Our aim was to tune the pressure until the mean nearest-neighbour distance of Ni2SiGe (P2_1/m) came within 0.0010 Å of 2.2662 Å. All runs were done in UPET with PET-MAD-S 1.6. Only the settings 0, 2, 4, 6 and 8 GPa were possible for the runs.

The run at 4 GPa comes out at 2.2799 Å. So far the value is too high. We know that pressure usually brings the atoms closer together, so the next step was 8 GPa, which gave 2.2668 Å. This meets the target of 2.2662 Å within the tolerance, which ends the search.